Question: which of 9 crystals that contain mercury reaches a mean nearest-neighbour distance of 2.709 Å, within 0.010 Å? Candidates are taken one by one and calculated with HSE06 in VASP 6.6.1.

For every candidate the mean atomic mass is known in advance. It is given in the table below.

| candidate | mean atomic mass (u) |
|---|---|
| Mg3Hg2Se5 (I-4m2) | 86.9 |
| Ag2HgSiSe3O (Cm) | 87.2 |
| MgHgPb2As4 (I-4) | 117.4 |
| HgPbS2 (P-4m2) | 118.0 |
| Ag2HgSiTe3Se (Cm) | 113.3 |
| Hg3PbSe4 (P-43m) | 140.6 |
| HgPb4Te5 (C2/m) | 166.7 |
| MgHgTe2 (P-4m2) | 120.0 |
| HgPb5Se2S4 (P-6m2) | 126.9 |

For crystals that contain mercury, earlier results suggest that mean atomic mass and mean nearest-neighbour distance rise together: a higher mean atomic mass usually means a larger mean nearest-neighbour distance. This is how the candidates are chosen.

The search begins with HgPbS2, whose mean nearest-neighbour distance is 2.655 Å. Below the target. Next is HgPb5Se2S4, with a mean atomic mass of 126.9 u, which is higher. The calculation gives 2.835 Å. A straight line through the last two results puts the target at a mean atomic mass of about 120.7 u. Of the crystals left, MgHgTe2 comes nearest, at 120.0 u, and gives 2.808 Å. No crystal was found. Over three runs, the results narrowed the expected mean atomic mass to the range from 118.0 u to 120.0 u, and the rule used for the search points to the same range. None of the remaining candidates has a mean atomic mass there. HgPbS2 came closest, with 2.655 Å.